Target: a density of 8.411 g/cm³, within 0.007 g/cm³, for NbN (WC type). Setting varied: strain along [11-20] under uniaxial stress. Method: AM05 in SIESTA. Calculations are available only at -3, -2, -1 and 0 %.

The first run, at -1 %, gives 8.363 g/cm³. The value so far is too low. Since stretching a crystal usually lowers its density, the next run uses -3 %, which gives 8.462 g/cm³. A straight line through the two latest results meets the target near -2.0 %, so the next run uses -2 % and gives 8.410 g/cm³. That result meets the target of 8.411 g/cm³ within the tolerance. The search stops after three runs.